# Searching sheets that contain bromine for a target band gap

Goal: a band gap of 1.554 eV ± 0.200 eV among 14 sheets that contain bromine. Candidates are calculated one by one (r2SCAN+D3(BJ), VASP). From earlier calculations, the candidates have the following mean nearest-neighbour distances.

```json
[
  {"candidate": "Bi2BrClO2", "form": "2 layers", "mean nearest-neighbour distance (Å)": 2.5841},
  {"candidate": "La2CIBrN", "form": "single layer", "mean nearest-neighbour distance (Å)": 2.2944},
  {"candidate": "SbBr3", "form": "2 layers", "mean nearest-neighbour distance (Å)": 2.6046},
  {"candidate": "TiBrO", "form": "2 layers", "mean nearest-neighbour distance (Å)": 2.2103},
  {"candidate": "Cd3Br4Cl2", "form": "2 layers", "mean nearest-neighbour distance (Å)": 2.7104},
  {"candidate": "ZnCdBr2Cl2", "form": "single layer", "mean nearest-neighbour distance (Å)": 2.5555},
  {"candidate": "Mg4I5Br3", "form": "single layer", "mean nearest-neighbour distance (Å)": 2.7808},
  {"candidate": "AuBr", "form": "4 layers", "mean nearest-neighbour distance (Å)": 2.4774},
  {"candidate": "CdBr2", "form": "2 layers", "mean nearest-neighbour distance (Å)": 2.7883},
  {"candidate": "BiBr3", "form": "2 layers", "mean nearest-neighbour distance (Å)": 2.8769},
  {"candidate": "BiBrO", "form": "3 layers", "mean nearest-neighbour distance (Å)": 2.6096},
  {"candidate": "NbS2Br2", "form": "single layer", "mean nearest-neighbour distance (Å)": 2.3895},
  {"candidate": "Zn2PBr", "form": "2 layers", "mean nearest-neighbour distance (Å)": 2.3529},
  {"candidate": "La2GeBr2", "form": "single layer", "mean nearest-neighbour distance (Å)": 3.0771}
]
```

In earlier results for sheets that contain bromine, mean nearest-neighbour distances and band gaps mostly rise together, a larger mean nearest-neighbour distance going with a larger band gap. This guides the choice.

The first run, for TiBrO, gives 0.000 eV. Too low, hence NbS2Br2, with mean nearest-neighbour distance 2.3895 Å, which is larger. It gives 1.909 eV. A linear estimate places the target near a mean nearest-neighbour distance of 2.3562 Å. Of the remaining candidates, Zn2PBr (2.3529 Å) is closest and yields 0.366 eV. After three runs, the search ends without a match for 1.554 eV. By the results and the guiding rule, the mean nearest-neighbour distance should fall between 2.3529 Å and 2.3895 Å. No untried candidate has a mean nearest-neighbour distance there. The nearest result was that of NbS2Br2, at 1.909 eV.